The aim here is to find the biaxial strain in the (11-20) plane at which Al2SbAs (R3m) has a maximum zone-centre phonon frequency without LO shift of 331 cm⁻¹ to within 1 cm⁻¹. We address this with PBE in VASP. Runs are available at -2, -1, 0, +1 and +2 % and at no other settings.

At 0 %, the starting point, the result is 346 cm⁻¹.

Since the result is too high and one run alone does not show the direction, a second run followed at +2 %. It yields 331 cm⁻¹. This is within the tolerance of the target value, so the search ends here after two runs.